Among 12 crystals of four elements, I looked for one with a band gap of 1.5 eV, within 0.1 eV, calculating one at a time with BEEF-vdW in VASP 6.6.1. From calculations done before, the formation energy of each candidate is as follows:

| candidate | structure | formation energy (eV/atom) |
|---|---|---|
| Sr2Sb2S3O2 | C2/m | −1.64 |
| Mg2NbAlO6 | Fm-3m | −2.46 |
| ZrAlAgTe4 | I-4 | −0.42 |
| CaBiAsO6 | P312 | −1.57 |
| V2GaInO8 | P2 | −2.03 |
| InCuSeS | Pm | −0.48 |
| TiAlAgTe4 | I-4 | −0.37 |
| MgCdSn2P4 | I-4 | −0.22 |
| Ti2TaPd3Ge3 | Amm2 | −0.51 |
| MgSnPbTe3 | P3m1 | −0.49 |
| TiTaAlC | P6_3mc | −0.68 |
| TiNbAlW | P4mm | −0.22 |

To choose, I relied on what earlier results show for crystals of four elements: where the formation energy is higher, the band gap is mostly smaller. ZrAlAgTe4 came first and gave 0.9 eV. To bring the value up, I chose CaBiAsO6, with a lower formation energy of −1.57 eV/atom, and it gave 1.5 eV. This one fits, and the search ended after two runs.